Using PBEsol+D3(BJ) in VASP 6.6.1, we compute the band gap of 10 crystals with the rock-salt structure one by one until a candidate reaches 8.4 eV within 0.2 eV. For each candidate, the volume per atom is known from earlier calculations, as the following table shows.

```
candidate,volume per atom (Å³)
BeO,5.83
LaS,23.62
MgTe,24.60
CdO,12.74
MgS,16.73
CaO,13.16
InSe,23.60
MgO,9.07
ZnO,9.56
LuS,18.14
```

The choice of candidates follows a trend seen in earlier results for crystals with the rock-salt structure. In these, a larger volume per atom usually comes with a smaller band gap.

For LaS, the first candidate, the calculation gives 0.0 eV. This is too low, so we turn to a crystal with a smaller volume per atom: BeO, with a volume per atom of 5.83 Å³, gives 8.4 eV. The value matches the target of 8.4 eV within the tolerance, so this crystal ends the search after two runs.